# A worked example: the lattice parameter a of CdSiSbN (P3m1) as a function of the pressure

In this example, the question is at which pressure the lattice parameter a of CdSiSbN (P3m1) reaches 3.8452 Å, within 0.0010 Å. To answer it, we run calculations with PBE+D3(BJ) in Quantum ESPRESSO 7.5. You cannot pick any value you like here. Runs are possible at 0, 0.5, 1 and 1.5 GPa, and at no other settings.

At 1 GPa, the first run comes out at 3.8357 Å. So far the value is too low. Since pressure usually shortens the lattice parameters, the next setting should lie on the side this points to, so we try 0.5 GPa. It gives 3.8449 Å. This result is close enough to the target of 3.8452 Å, and the search stops here after two runs.